For Si3Ge5Sn2 (I-4m2), the biaxial strain in the (001) plane is varied until the volume per atom is 24.72 Å³ within 0.05 Å³. All runs use MACE-MPA-0 in MACE 0.3.16. The settings open to calculation are -2.4, -1.2, 0, +1.2 and +2.4 %, and no others.

The search starts at 0 %, with a result of 24.31 Å³.

So far the result is too low, and because stretching a crystal usually gives it more volume, the search moves to +2.4 %: 24.81 Å³.

The target lies between the results at 0 % and +2.4 %, so +1.2 % is next. It gives 24.56 Å³.

No setting meets the tolerance. The target of 24.72 Å³ lies between the results for the neighbouring settings +1.2 % and +2.4 %, but neither is close enough. The closer is +2.4 %, with 24.81 Å³. A straight line between the two reaches the target at about +2.0 %.